# Searching crystals that contain selenium for a target band gap

Among 11 crystals that contain selenium, we want one whose band gap comes to 1.04 eV, within 0.06 eV. Calculations run one candidate at a time with PBEsol in FLEUR MaX-R8.1. We took structures that had already been relaxed with r2SCAN. Below is the mean atomic mass for all candidates, known before the search starts.

```
candidate,structure,mean atomic mass (u)
Zn2CdSe2S,P3m1,72.20
Be4Se3O,P-43m,36.12
Pb4SeS3,Pmmm,125.49
Rb2Pt3Se2S2,Fmm2,108.69
Cd5TeSe4,I-4m2,100.55
GaAuSiSe4,I-4,87.24
Na3Ag5Se4,P-43m,77.02
Cd2TeSe,P4/mmm,107.85
Sn6SeS5,P2/m,79.29
BeCdSe2,P-4m2,69.84
Zn2BeSe2S,P3m1,54.96
```

Past results for crystals that contain selenium point the way: a higher mean atomic mass has mostly come with a smaller band gap, and the choice follows from that.

1. First up is Pb4SeS3, with a band gap of 0.27 eV.
2. Below the target. Cd5TeSe4 has a lower mean atomic mass, 100.55 u, and gives 0.31 eV.
3. Too low a value calls for a lower mean atomic mass. The candidate Zn2CdSe2S, with 72.20 u, is calculated next and gives 1.04 eV.

That fits the target of 1.04 eV, so this crystal is the answer.